### Candidates from chlorine-doped crystals for a required substitution energy

Candidates: 12 chlorine-doped crystals. Wanted: a substitution energy of 5.425 eV, allowing 0.200 eV. Each is calculated in turn with r2SCAN+rVV10 in the unnamed plane-wave code. Table of changes in volume per atom for the candidates, taken from earlier calculations:

<table>
<tr><th>candidate</th><th>crystal structure</th><th>defect</th><th>change in volume (%)</th></tr>
<tr><td>WTe2</td><td>P6_3/mmc</td><td>Cl-doped, cell of 24 atoms</td><td>−1.26</td></tr>
<tr><td>TaNbO5</td><td>Pm</td><td>Cl-doped, cell of 28 atoms</td><td>0.70</td></tr>
<tr><td>La5Sn3O</td><td>I4/mcm</td><td>Cl-doped, cell of 36 atoms</td><td>0.95</td></tr>
<tr><td>ZnAlNO</td><td>Pmc2_1</td><td>Cl-doped, cell of 32 atoms</td><td>5.03</td></tr>
<tr><td>WS2</td><td>R3m</td><td>Cl-doped, cell of 48 atoms</td><td>0.00</td></tr>
<tr><td>WMo3Te7Se</td><td>P3m1</td><td>Cl-doped, cell of 48 atoms</td><td>−0.79</td></tr>
<tr><td>Li3AsO4</td><td>Pmn2_1</td><td>Cl-doped, cell of 32 atoms</td><td>5.82</td></tr>
<tr><td>CuBSe2</td><td>I-42d</td><td>Cl-doped, cell of 32 atoms</td><td>1.16</td></tr>
<tr><td>TaWO4</td><td>P-42_1m</td><td>Cl-doped, cell of 24 atoms</td><td>3.73</td></tr>
<tr><td>MoSeS</td><td>P-6m2</td><td>Cl-doped, cell of 24 atoms</td><td>−1.31</td></tr>
<tr><td>GeAs2Te4</td><td>R-3m</td><td>Cl-doped, cell of 28 atoms</td><td>0.36</td></tr>
<tr><td>Ta2MoTe2Se4</td><td>P3m1</td><td>Cl-doped, cell of 36 atoms</td><td>−2.35</td></tr>
</table>

Guide for the search: among chlorine-doped crystals, the change in volume per atom and the substitution energy have mostly risen together in earlier results, a larger change in volume per atom going with a higher substitution energy.

Started with Cl-doped La5Sn3O. Its substitution energy comes out at 3.426 eV. The value is too low, so the next pick has a larger change in volume per atom. Cl-doped ZnAlNO, with 5.03 %, gives 5.355 eV. Match found: this is the crystal that was looked for. Search closed.